### Screening of crystals of space group Cm for a specified mean nearest-neighbour distance

Among 13 crystals of space group Cm, a crystal with a mean nearest-neighbour distance of 2.00 Å, within 0.02 Å, was sought by calculating the mean nearest-neighbour distance of one candidate after another with PBE+D3(BJ) in CP2K 2026.2. The candidates are listed below together with their known mean atomic masses.

| candidate | mean atomic mass (u) |
|---|---|
| Ge2Se3S | 69.0 |
| MgZn3CdO5 | 41.3 |
| Si2Sn | 58.3 |
| Ga4As3P | 66.8 |
| Al3Ga3SbAs5 | 65.5 |
| In4As3P | 89.4 |
| Al4As3P | 45.5 |
| AlGa3In2As6 | 76.3 |
| Cd6Te3Se2S | 103.9 |
| Al3InN4 | 31.5 |
| Al3In2As4P | 64.1 |
| Cd3Se2S | 87.9 |
| Al4In4P7N | 49.9 |

For crystals of space group Cm, earlier calculations indicate that the mean nearest-neighbour distance is mostly larger where the mean atomic mass is higher. The search made use of this.

The first candidate is Al4As3P, whose mean nearest-neighbour distance comes out as 2.41 Å. The value being too high, the search turns to Al3InN4, which has a lower mean atomic mass (31.5 u). Its calculated value is 1.92 Å. From the last two results, a linear estimate points to a mean atomic mass of about 33.8 u. Among the crystals not yet calculated, MgZn3CdO5 lies nearest, at 41.3 u, and gives 2.01 Å. Its result meets the target of 2.00 Å within the tolerance, which identifies it as the crystal sought.